Adjustment of the biaxial strain in the (010) plane to reach a chosen density for La5YO9 (Cm)

Target: a density of 6.449 g/cm³ for La5YO9 (Cm), within 0.010 g/cm³. The setting varied is biaxial strain in the (010) plane, and each run is carried out with MACE-MPA-0 in MACE. Only the settings -3.6, -2.4, -1.2 and 0 % are available for runs in this workflow.

At 0 %, the initial run yields 6.371 g/cm³.

At this point the result is too low. It is known that stretching a crystal usually lowers its density, so the search moves to −2.4 %, obtaining 6.524 g/cm³.

A linear estimate from the last two results puts the target at roughly −1.2 %, so the next run is at −1.2 %. It gives 6.447 g/cm³.

The result is close enough to 6.449 g/cm³, and the search stops here after three runs.